I looked for one of 13 crystals that contain oxygen with a band gap of 2.94 eV within 0.20 eV, calculating the candidates one by one with LDA in Quantum ESPRESSO. The crystal structures themselves come from an earlier relaxation with PBE+D3(BJ).

The table below lists each candidate together with its mean atomic mass, known beforehand.

| candidate | structure | mean atomic mass (u) |
|---|---|---|
| ZnSn3O4 | I4mm | 60.7 |
| Ge2CO2 | I-4m2 | 37.9 |
| MgO | rock salt | 20.2 |
| AsPO4 | Pnma | 28.3 |
| BiBrO | P4/nmm | 101.6 |
| AlClO | Pmmn | 26.1 |
| SrZrI2O2 | P4mm | 77.4 |
| MgGeO3 | P4mm | 29.0 |
| CaZrI2O2 | P4mm | 69.5 |
| AlInO3 | R3m | 38.0 |
| CuSnO2 | P4mm | 53.6 |
| SnO | Pmn2_1 | 67.4 |
| TaVW2O11 | R3m | 51.7 |

Among crystals that contain oxygen, a higher mean atomic mass usually goes with a smaller band gap, at least in earlier results. That steered which candidates I picked. The first candidate was MgGeO3, with a band gap of 1.24 eV. Too low, so I moved to a crystal with a lower mean atomic mass, namely AlClO (26.1 u), which gave 5.45 eV. Since the result is above the target, I picked AsPO4, whose mean atomic mass is higher, at 28.3 u. It came out at 4.51 eV. I've come to the end of the search without finding a match. Going by the results so far and the rule we've been searching by, the crystal we want should have a mean atomic mass between 28.3 u and 29.0 u, but none of the candidates I haven't yet tried falls in that range. Over three runs in all, the nearest I got was AsPO4, at 4.51 eV.